### Finding the strain along [001] under uniaxial stress at which Nb2AsP3 (Cm) reaches the wanted volume per atom

At what strain along [001] under uniaxial stress does Nb2AsP3 (Cm) reach a volume per atom of 16.681 Å³, to within 0.010 Å³? I run PBE calculations in VASP to answer that. Keep in mind that the setup allows -2.25, -1.5, -0.75 and 0 % and nothing else.

The first result, at -2.25 %, is 16.478 Å³.

At this point the result is too low, and stretching a crystal usually gives it more volume. That points to -0.75 %, and the run there gives 16.611 Å³.

Going by a straight line through the last two points, the target lies at about +0.04 %. So I take 0 %, the nearest setting, which gives 16.678 Å³.

This meets the target 16.681 Å³ within the tolerance, so no further runs are needed.